Choosing the share of Cd replaced by Zn that gives CdO (rock salt) a wanted Debye temperature

Using MACE-MPA-0 in MACE, we look for the share of Cd replaced by Zn that brings the Debye temperature of CdO (rock salt) to 491.1 K, within 8.0 K. Now, runs can be done at 0, 25, 50, 75 and 100 %, but not at any other setting.

Our opening run at 50 % yields 393.3 K. That is too low, and from a single run we can't tell which way to move, so the second run goes at 75 %. It gives 413.0 K.

Right direction, not enough distance, so we push on to 100 %, which gives 490.0 K. That result is within the tolerance, and the search ends.